The question here is which pressure brings the change in volume per atom of Sr2ZrTiO6 (Amm2) to -1.5 % within 0.2 %, and we address it with PET-OMat-S in UPET 0.3.1. Runs were possible at 2, 4, 6 and 8 GPa and at no other settings, which limits the question to these points.

Starting at 6 GPa, the calculation returns -4.2 %.

This is too low, and a single run does not show which way to go, so a second run is made at 8 GPa. It gives -5.4 %.

The straight line through the two latest points crosses the target at about 1.5 GPa, and the nearest available setting, 2 GPa, yields -1.6 %.

This lies within the tolerance, so the search ends here.